At which share of As replaced by P does CdAs2 (I4_122) have a mean nearest-neighbour distance of 2.350 Å? Tolerance 0.005 Å. Runs use PBEsol in the unnamed code. Settings are limited to 0, 25, 50, 75 and 100 %. Other values cannot be run.

At 25 % the value is 2.433 Å. Over the target. A second setting is needed, 50 %. Result is 2.417 Å. Closer, still short. Further to 75 %. Result: 2.349 Å. This is within the tolerance of the target. The search ends.